Which shear strain between [100] and [010] gives Al4Ga2Sb3As3 (Cm) a minimum direct gap of 0.408 eV, within 0.008 eV? Runs with LDA in CP2K 2026.2 are used to find it. Runs are available only at 0, +2.25, +4.5 and +6.75 %.

Starting at 0 %, the calculation gives 0.434 eV. The starting setting was the most extreme one available. Its value exceeded the target. Settings on the far side do not exist, so the search moved the other way. With +4.5 %, the value is 0.351 eV.

The last two runs, joined by a straight line, point to about +1.4 %. The next run is at +2.25 %, the nearest setting. It gives 0.410 eV. The search finished after three runs. The last result is within the tolerance.